Selecting from films with (11-20) faces by ionisation energy

We search 13 films with (11-20) faces for one with an ionisation energy of 6.4 eV to within 0.1 eV, running LDA calculations in SIESTA 5.4.2 one candidate at a time.

For each candidate, the band gap is known from earlier calculations and appears below.

| candidate | crystal structure | film | band gap (eV) |
|---|---|---|---|
| NaBiF4(11-20) | R-3m | 8.0 Å | 3.965 |
| Zn2SeS(11-20) | R3m | 5.9 Å | 2.262 |
| BeGeAs2(11-20) | R3m | 3.8 Å | 0.883 |
| ScInN2(11-20) | P3m1 | 5.3 Å | 0.946 |
| Cd2TeSe(11-20) | P3m1 | 6.7 Å | 1.815 |
| In2CO(11-20) | P-6m2 | 3.9 Å | 0.200 |
| GeSn2C(11-20) | R3m | 3.9 Å | 0.523 |
| Li2S(11-20) | P6_3/mmc | 5.8 Å | 2.952 |
| NiPtTe2(11-20) | R3m | 3.9 Å | 0.173 |
| GeTe(11-20) | R3m | 8.4 Å | 0.671 |
| AlInSbN(11-20) | R3m | 3.8 Å | 1.613 |
| Zn2TeSe(11-20) | R3m | 8.3 Å | 1.883 |
| CaBe2As2(11-20) | P-3m1 | 11.4 Å | 1.083 |

Earlier results give us a hint for films with (11-20) faces. Those whose band gap is larger mostly have an ionisation energy that is higher, so we pick candidates with that in mind.

First up is Zn2SeS(11-20). Its ionisation energy is 5.9 eV. The value falls short, so we look for a larger band gap. Li2S(11-20) has 2.952 eV and gives 5.1 eV. With Li2S(11-20), the result went the wrong way, so the band gap clearly is not the whole story. We keep searching. Since the result is below the target, we pick a crystal with a larger band gap, namely NaBiF4(11-20) (3.965 eV). It gives 6.5 eV. With this result within the tolerance, we have found our crystal after three runs in total.